Finding the pressure that gives SrFe2PbO6 (P4/mmm) a set mean nearest-neighbour distance

At which pressure does the mean nearest-neighbour distance of SrFe2PbO6 (P4/mmm) come to 2.026 Å, within 0.001 Å? We find out with LDA in VASP. Our data set gives results at 0, 2, 4 and 8 GPa only.

The first run, at 4 GPa, gives 2.019 Å. Our current result is too low. Because pressure usually brings the atoms closer together, we choose 2 GPa next. That run gives 2.026 Å. This is close enough. We end the search here.